### Finding the biaxial strain in the (11-20) plane that gives NbMoSiC (R3m) a chosen density of states near the Fermi level

At which biaxial strain in the (11-20) plane does the density of states near the Fermi level of NbMoSiC (R3m) come to 0.74 states/eV per atom, within 0.01 states/eV per atom? Calculations with LDA in SIESTA give the answer. Before these calculations, all structures had been relaxed with r2SCAN. Keep in mind that runs exist for -3.6, -2.4, -1.2 and 0 % only.

A first calculation at 0 % yields 0.87 states/eV per atom. The first run was made at an extreme setting, and the result was above the target. Only one side of the range is left to try. With −1.2 % the value is 0.83 states/eV per atom.

A straight line through the last two runs reaches the target at about −3.9 %. The nearest setting available is −3.6 %, which gives 0.74 states/eV per atom. This meets the target within the tolerance. In total the search took three runs.